Among 12 crystals that contain carbon, one with a shear modulus of 138 GPa, within 5 GPa, was sought. The shear modulus was calculated for one candidate at a time with UPET at the PET-MAD-S 1.6 level.

The formation energy of each candidate is known from earlier calculations and is listed below.

```
candidate,formation energy (eV/atom)
Si10SnC (Cm),0.2091
TaSi5C6 (P3m1),-0.2267
SiSn3C (R3m),0.5902
CsY2AsC (P4mm),-0.5245
NbV2CN2 (Amm2),-0.8153
TaSiC2 (P-4m2),-0.0069
Hf2Mo2C3N (R3m),-0.7208
TaNbC2 (P2/m),-0.7217
Hf2Ta2WC5 (Imm2),-0.7192
Si5Ge6C (P3m1),0.2418
TiSi4C5 (R3m),-0.2883
Ba2Cu2CS (P-6m2),-0.2872
```

For crystals that contain carbon, it was found earlier that the shear modulus is mostly lower where the formation energy is higher. This trend is used in selecting candidates. The search was started with Hf2Ta2WC5. Its shear modulus was found to be 120 GPa. Since the last result was too low, a candidate with a lower formation energy was taken. For NbV2CN2 (−0.8153 eV/atom), 137 GPa was obtained. This crystal meets the tolerance and is recorded as the result of the search, which required two runs.